The aim here is to find the share of Cl replaced by Br at which NaCl (rock salt) has an electronic permittivity of 2.760, to within 0.020. The runs were done with PBEsol in Quantum ESPRESSO. Bear in mind that we can only look at 0, 25, 50, 75 and 100 %, since those are the settings for which runs can be done here.

A first calculation at 100 % yields 2.937.

The first run sat at one end of the available settings and its value came out too high. That leaves only the settings on one side, so the next run uses 75 %, which gives 2.841.

From the last two runs, a linear estimate places the target at about 54 %. At 50 %, the closest available setting, the result is 2.747.

This is within the tolerance of the target, so the search stops here after three runs.